## Matching a target effective electron mass within crystals of space group P1

Among 8 crystals of space group P1, we searched for one with an effective electron mass of 0.321 mₑ, within 0.020 mₑ, calculating the effective electron mass with PBEsol in GPAW for one candidate at a time. The following table lists the candidates together with their band gap, taken from earlier calculations.

| candidate | band gap (eV) |
|---|---|
| GeSnSeS3 | 1.7 |
| Ge2SnS4O2 | 1.5 |
| GaAg2BTeSe3 | 0.8 |
| Li6Sb2Se5S | 1.7 |
| ZrTiSi2N4O2 | 2.8 |
| MgZnCd2TeS3 | 1.3 |
| HfSiSnO6 | 3.2 |
| MgZnCd2Te2S2 | 1.2 |

Candidates were chosen according to earlier findings for crystals of space group P1, in which a larger band gap mostly accompanied a larger effective electron mass.

1. First, 0.103 mₑ was obtained for GaAg2BTeSe3.
2. As the result was too low, MgZnCd2Te2S2 followed, with a larger band gap of 1.2 eV. It gave 0.122 mₑ.
3. Since the value fell short of the target, the next candidate was chosen with a larger band gap. The calculation for Ge2SnS4O2 (1.5 eV) yielded 0.359 mₑ.
4. Since the value exceeded the target, the next candidate was chosen with a smaller band gap. The calculation for MgZnCd2TeS3 (1.3 eV) yielded 0.146 mₑ.

The search terminated after four runs without identifying the wanted crystal. Its band gap was constrained by the results and the guiding rule to lie between 1.3 eV and 1.5 eV, yet the untried candidates all lay outside this range. The result closest to it was 0.359 mₑ, obtained for Ge2SnS4O2.